Workflow record: change in volume per atom of Cd4SiSnO8 (P2/m) controlled by pressure

For Cd4SiSnO8 (P2/m), the pressure was sought at which the change in volume per atom equalled −2.59 % to within 0.10 %. The runs used PBEsol in VASP. Calculations could be carried out only at 1.5, 3, 4.5 and 6 GPa.

Starting at 3 GPa, the calculated value was −1.81 %. The result was too high. With only one point, the direction was unknown, so 1.5 GPa was tried next, and it gave −0.92 %. The last two runs, joined by a straight line, pointed to about 4.3 GPa. At 4.5 GPa, the closest available setting, the result was −2.65 %. With −2.65 % at 4.5 GPa, the target was met. In total, three runs were made.